**Screening of crystals of four elements for a wanted band gap**

The search concerns 11 crystals of four elements, of which one with a band gap of 2.27 eV (within 0.10 eV) is wanted. Each band gap is calculated separately with PBE in Quantum ESPRESSO 7.5.

Values of the formation energy, obtained in earlier calculations, are given for each candidate in the following table.

| candidate | structure | formation energy (eV/atom) |
|---|---|---|
| K2LuAgCl6 | Fm-3m | -1.83 |
| Ga3In2As3N2 | Imm2 | -0.05 |
| Ba2Hf2SO5 | I4/mmm | -3.02 |
| LaScSb2O6 | R3m | -2.29 |
| Cs2Pb2Br3Cl3 | Amm2 | -1.50 |
| Al3Ga2As2P3 | Imm2 | -0.49 |
| Sc2CrSiN4 | P-6m2 | -0.77 |
| SrRu2PbO6 | Fm-3m | -1.33 |
| Ga4In4As3P5 | Cm | -0.29 |
| YSc4GaN6 | P2/m | -1.51 |
| Sr2CaMoO6 | Fm-3m | -2.63 |

Among crystals of four elements, a smaller band gap is mostly seen where the formation energy is higher, according to earlier results. This guides the selection.

Sr2CaMoO6 is calculated first and yields 2.06 eV. Too low a value is obtained, so the search moves to a lower formation energy. For Ba2Hf2SO5, with -3.02 eV/atom, the result is 2.30 eV. The target is met by this crystal, so no further candidates are examined.